The volume per atom across crystals that contain indium: a search for a set value

Which of 13 crystals that contain indium has a volume per atom of 21.086 Å³, within 0.800 Å³, is determined by calculating the volume per atom of one candidate at a time with PET-MAD-S 1.6+D3(BJ) in UPET 0.3.1.

The candidates and their known mean atomic mass are listed below.

| candidate | mean atomic mass (u) |
|---|---|
| In5As2P3 (R3m) | 81.7 |
| Ga2InSb3 (Cm) | 103.3 |
| In2AsP (R3m) | 83.9 |
| In3AsP2 (Cm) | 80.2 |
| AlGa3In2P6 (C2) | 54.3 |
| GaIn3TeSe3 (P3m1) | 97.3 |
| In2Te5 (Cmc2_1) | 123.9 |
| Sc2Al2InN5 (C2/m) | 32.9 |
| Sc2GaIn3N6 (Cm) | 49.0 |
| Sc3AlInN5 (I4mm) | 34.7 |
| InB3N4 (Imm2) | 25.4 |
| Al2GaInP4 (Pm) | 45.3 |
| Ga5InN6 (R3) | 45.6 |

Among crystals that contain indium, a higher mean atomic mass has in earlier results mostly gone with a larger volume per atom, and the choice is made accordingly.

For the first candidate, Ga2InSb3, the volume per atom comes out as 30.401 Å³. As the result lies above the target, In3AsP2 is chosen next for its lower mean atomic mass of 80.2 u. It yields 26.221 Å³. The last two results, taken on a straight line, reach the target at a mean atomic mass of approximately 51.8 u. The candidate closest to this value is AlGa3In2P6 (54.3 u), for which the result is 21.658 Å³. The result agrees with the target of 21.086 Å³ within the tolerance, and this crystal is therefore the one that was sought.